We look for a crystal with a formation energy of -0.8315 eV/atom, within 0.1000 eV/atom, among 14 crystals that contain strontium. Each candidate is calculated separately with PBEsol, using SIESTA 5.4.2. For each candidate, the volume per atom has been computed before. The following table lists these values.

```
candidate           volume per atom (Å³)
RbSrBi (Imm2)                      41.85
SrCaZr2O6 (Pmm2)                   14.08
Sr4ScNbSe8 (C2/m)                  28.21
Sr2AlBiO6 (P4/mmm)                 13.25
Rb5Sr2Bi3 (I4/mmm)                 46.05
SrCaBi (Imm2)                      34.85
SrHgF3 (R3c)                       18.15
BaSrPb2S6 (I-42m)                  28.22
SrCaNi8Sn4 (I422)                  16.43
SrRuSO2 (P4/mmm)                   15.04
Ba2SrO3 (P-3m1)                    19.53
Sr2Ti2O5 (P4/mmm)                  12.84
Sr2TaAlTe6 (C2/m)                  31.22
Sr2SiCN4 (C2/m)                    17.61
```

Previous work on crystals that contain strontium indicates that a larger volume per atom usually accompanies a higher formation energy. This relation helps decide which candidate to try next.

1. Starting with SrCaZr2O6, we obtain -3.4974 eV/atom.
2. The result lies below the target, so the next choice is RbSrBi, with a larger volume per atom of 41.85 Å³. This gives -0.5671 eV/atom.
3. The result lies above the target, so the next choice is SrCaBi, with a smaller volume per atom of 34.85 Å³. This gives -0.8473 eV/atom.

That value is close enough to the target of -0.8315 eV/atom, so this crystal is the one sought.